The biaxial strain in the (100) plane required for the density of Cu3Pt (C2/m) to reach 12.38 g/cm³, within a tolerance of 0.02 g/cm³, is located by a series of MACE-MPA-0 runs in MACE 0.3.16. The accessible settings were limited to -2.25, -1.5, -0.75 and 0 %, and no intermediate values were considered.

A value of 12.27 g/cm³ results from the initial calculation at 0 %. The value obtained so far was too low. Since stretching a crystal usually lowers its density, the search was moved to -0.75 %, where 12.38 g/cm³ was obtained. The tolerance is therefore satisfied, and the search was completed after two runs.